Here the aim was a band gap of 6.31 eV, within 0.20 eV, among 13 crystals that contain chlorine. Each candidate was calculated in turn at the r2SCAN+D4 level in VASP. All calculations were performed on structures relaxed beforehand with PBEsol. The mean atomic mass of each candidate is already known and listed below.

| candidate | structure | mean atomic mass (u) |
|---|---|---|
| La2I2NCl | P-4m2 | 96.85 |
| Na5BrCl4 | R-3m | 33.67 |
| Ba4I3ClF4 | I4mm | 86.79 |
| CuCl | wurtzite | 49.50 |
| CsAuCl3 | I4/mmm | 87.25 |
| La3In4Cl | I4/mcm | 113.93 |
| BaClF | P4/nmm | 63.93 |
| KClO4 | P4_2/nmc | 23.09 |
| Sr2CN2Cl2 | C2/m | 40.88 |
| Ba4ICl3F4 | I4mm | 71.55 |
| LaCl3 | P6_3/m | 61.31 |
| Ba2IClF2 | P4mm | 79.17 |
| Li5BrCl4 | R-3m | 25.64 |

For crystals that contain chlorine, earlier results indicate that the band gap is mostly smaller where the mean atomic mass is higher. This served as a guide in the search.

For Ba4I3ClF4, the first candidate, the calculated band gap is 4.61 eV. With the value below the target, we turned to BaClF, whose mean atomic mass is lower at 63.93 u, giving 5.91 eV. Assuming a linear relation between the last two points, the target corresponds to a mean atomic mass of roughly 56.90 u. Among the candidates left, LaCl3 is closest at 61.31 u, and it yields 4.60 eV. Contrary to expectation, LaCl3 brought the result further away. Other factors besides the mean atomic mass play a role, and the search goes on. With the value below the target, we turned to Na5BrCl4, whose mean atomic mass is lower at 33.67 u, giving 5.09 eV. Next, KClO4 was chosen for its lower mean atomic mass of 23.09 u, since the previous value was too low. It yields 6.25 eV. This value for KClO4, 6.25 eV, meets the target, completing the search.